Here the question is which crystal among 15 crystals that contain oxygen reaches a mean nearest-neighbour distance of 2.13 Å, within 0.02 Å. We calculate the mean nearest-neighbour distance candidate by candidate with PBEsol in VASP 6.6.1. The mean atomic mass of every candidate is known in advance and is given in the following table.

| candidate | mean atomic mass (u) |
|---|---|
| Ti3SnPb2O9 (P4/mmm) | 54.7 |
| AgNO3 (R-3c) | 34.0 |
| Zr3HfO8 (P-4m2) | 48.3 |
| TaVO4 (Pmn2_1) | 49.3 |
| Na2Ni3SbO8 (R-3m) | 33.7 |
| HfWSi2O8 (Imm2) | 45.5 |
| SrCaHf2O6 (P4/mmm) | 58.1 |
| NbPb2SbO6 (P4/mmm) | 72.5 |
| BaSrRu2O6 (P4/mmm) | 52.3 |
| CaSiO3 (cubic perovskite) | 23.2 |
| Ca2ZnWO6 (Fm-3m) | 42.5 |
| TiNbO4 (Pc) | 34.1 |
| MgZnO2 (Pc) | 30.4 |
| Ba2Zr4SnPbO12 (Amm2) | 57.9 |
| RbKTa2O6 (Amm2) | 58.2 |

For crystals that contain oxygen, earlier results suggest that a higher mean atomic mass mostly goes with a larger mean nearest-neighbour distance. This trend helps us decide which candidate to try next.

We begin the search with MgZnO2, obtaining a mean nearest-neighbour distance of 1.97 Å. That falls short of the target, so we move to HfWSi2O8, which has a higher mean atomic mass of 45.5 u. The calculation gives 1.80 Å. Contrary to the rule of thumb, HfWSi2O8 takes us further from the target. Clearly the mean atomic mass does not decide everything, and the search goes on. Since we are below the target, the next candidate should have a higher mean atomic mass. We choose NbPb2SbO6, whose mean atomic mass is 72.5 u, and get 2.20 Å. Since we are above the target, the next candidate should have a lower mean atomic mass. We choose RbKTa2O6, whose mean atomic mass is 58.2 u, and get 2.16 Å. From the last two results, a linear estimate gives a mean atomic mass of roughly 47.5 u. Among the candidates left, Zr3HfO8 is nearest with 48.3 u. The result is 2.07 Å. A straight line through the last two results puts the target at a mean atomic mass of about 54.9 u. Of the candidates left, Ti3SnPb2O9 is closest, at 54.7 u. It gives 2.12 Å. This crystal is therefore the one we were looking for, and the search ends here.